Screening of films with (110) faces that contain nitrogen for a target minimum direct gap

Among 9 films with (110) faces that contain nitrogen, a crystal with a minimum direct gap of 1.540 eV (tolerance 0.090 eV) is sought. Candidates are calculated one after the other with PBEsol using the unnamed code.

For each candidate, the mean nearest-neighbour distance from earlier calculations is given in the table below.

```
candidate     crystal structure    film  mean nearest-neighbour distance (Å)
AlN(110)            zinc blende   9.3 Å                               1.8465
HfNF(110)          half-Heusler   9.1 Å                               2.1381
La2SeNF(110)               C2/m  11.4 Å                               2.4447
ScN(110)            zinc blende   5.1 Å                               2.0256
In2PN(110)               Pmc2_1   6.6 Å                               2.1830
ZnCN2(110)                I-42d   9.3 Å                               1.3963
GaN(110)            zinc blende  11.3 Å                               1.9121
NaPN2(110)                I-42d  10.5 Å                               1.8040
ScAlN2(110)              P4/mmm  12.9 Å                               2.0849
```

Among films with (110) faces that contain nitrogen, those with a larger mean nearest-neighbour distance have mostly been found to have a smaller minimum direct gap. The choice is guided accordingly.

For ZnCN2(110), the first candidate, a minimum direct gap of 3.613 eV is calculated. The value exceeds the target. Next, GaN(110) is chosen for its larger mean nearest-neighbour distance (1.9121 Å), and 1.587 eV is obtained. This crystal is accordingly taken as the one that was looked for, and no further crystals are examined.